## Search over shear strain between [010] and [001] for a chosen minimum direct gap in Al3Ga2InAs6 (Pm)

The aim is to find the shear strain between [010] and [001] at which the minimum direct gap of Al3Ga2InAs6 (Pm) reaches 0.83 eV, to within 0.01 eV. The minimum direct gap is calculated with PBE+D3 in SIESTA 5.4.2. The structures used had previously been relaxed with PBEsol. Calculations are available only at the following settings: 0, +1.5, +3 and +4.5 %.

A first calculation at 0 % gives 0.92 eV. With the first value too high at an end of the available range, all remaining settings lie on one side of it. Next comes +1.5 %, at which the result is 0.91 eV. The step was in the right direction but fell short. A run further on, at +3 %, yields 0.87 eV. A straight line through the last two runs reaches the target at about +4.5 %. The nearest available setting is +4.5 %, which gives 0.83 eV. This value is acceptable, being within the tolerance, and the search concludes with four runs in all.